At which share of Al replaced by Ga does the volume per atom of AlSb (wurtzite) reach 30.047 Å³, within 0.004 Å³? We answer this with PBE calculations in GPAW. The available settings are 0, 25, 50, 75 and 100 %, and no others can be used for a run.

The first run, at 50 %, gives 29.981 Å³. We are below the target and need a second point to find the direction. At 100 % the result is 29.959 Å³. That moved us away from the target. The next run is at 25 %, on the other side, and gives 30.012 Å³. We moved in the right direction, just not far enough. The next run, at 0 %, gives 30.047 Å³. This matches the target of 30.047 Å³ within the tolerance, so the search stops after four runs.